The question was which of 9 films with (11-20) faces has a surface energy of 3.205 J/m², within 0.100 J/m². The surface energy was calculated with PBEsol in Quantum ESPRESSO 7.5, for one candidate at a time.

The mean nearest-neighbour distance of each candidate is known from earlier calculations and is listed below.

```
candidate,crystal structure,film,mean nearest-neighbour distance (Å)
PtRh(11-20),R-3m,5.4 Å,2.60
ScTaN2(11-20),P6_3/mmc,7.6 Å,2.09
NbN(11-20),WC type,10.3 Å,2.15
FeCo(11-20),R-3m,3.7 Å,2.34
AlAs(11-20),wurtzite,10.0 Å,2.43
Y(11-20),hcp,9.0 Å,3.42
MgPbSeS(11-20),R3m,4.0 Å,2.52
TiNiSi4(11-20),R-3m,7.3 Å,2.32
Zn3Cd2SeS4(11-20),R3m,5.9 Å,2.34
```

Earlier results for films with (11-20) faces show that those with a larger mean nearest-neighbour distance mostly have a lower surface energy, and this was used to guide the choice of candidates. For FeCo(11-20), the first candidate, the surface energy came out as 2.748 J/m². Too low a result was obtained, and the next candidate, NbN(11-20), was picked for its smaller mean nearest-neighbour distance of 2.15 Å. Its result is 3.213 J/m². This crystal is therefore the one that was looked for, and the search was ended there.